The aim was to find the thickness of a film with (0001) faces at which the electron affinity of SiO2 (P3_121) reached 4.646 eV, within 0.010 eV. This was answered with PBEsol calculations in Quantum ESPRESSO. Runs were possible only at the following settings: 7.3, 9.1, 10.9 and 12.7 Å.

The first run, at 7.3 Å, gave 4.875 eV. With the first run already at the end of the available settings and its result too high, only one side was left to search. The run at 9.1 Å followed and gave 4.649 eV. With this the target was reached within the tolerance. The search took two runs in total.